Matching a required minimum direct gap within crystals that contain magnesium

I ask which of 12 crystals that contain magnesium has a minimum direct gap of 3.19 eV, within 0.10 eV, and calculate the minimum direct gap for one candidate at a time with TPSS in VASP. The structures used here had been relaxed beforehand with r2SCAN, not with the method of the calculations themselves. Each candidate's mean atomic mass is given below. These values are known before the search starts.

```
candidate   structure  mean atomic mass (u)
Mg2CdWSe6        Imm2                    82
K2BaMgP2O8      P-3m1                    31
MgZn5Se3S3       P3m1                    57
Ba2MgWO6        Fm-3m                    58
MgSiSb2O8        Amm2                    35
Mg5SeS4          Imm2                    33
Mg2CdWO6         Imm2                    44
Mg3Sb2          Pn-3m                    63
SrMg2AsP         P4mm                    48
Mg2Hg3O5         Imm2                    73
MgCd2HgSe4         Cm                    96
Mg6Te4SeS          P3                    64
```

In earlier results for crystals that contain magnesium, crystals with a higher mean atomic mass mostly had a smaller minimum direct gap. I rely on this when picking the next candidate.

1. Mg6Te4SeS comes first and gives 2.28 eV.
2. Since the result lies below the target, I choose a candidate with a lower mean atomic mass. It is SrMg2AsP (48 u), and the result is 1.84 eV.
3. This goes against the rule: SrMg2AsP lies further from the target than before. So mean atomic mass alone does not settle the matter, and I continue. Since the result lies below the target, I choose a candidate with a lower mean atomic mass. It is K2BaMgP2O8 (31 u), and the result is 5.89 eV.
4. From the last two results, a straight line points to a mean atomic mass of about 42 u. I take Mg2CdWO6, whose mean atomic mass of 44 u is the closest remaining, and get 2.00 eV.
5. On a straight line through the last two results the target lies at a mean atomic mass of about 40 u, so I go to MgSiSb2O8, which comes nearest among the rest at 35 u. It yields 1.40 eV.
6. Contrary to the rule of thumb, MgSiSb2O8 lands further from the target. The mean atomic mass evidently does not decide everything, and the search goes on. To bring the value up I take Mg5SeS4, whose mean atomic mass of 33 u is lower. It yields 3.18 eV.

This crystal fits 3.19 eV, and it ends the search after six runs.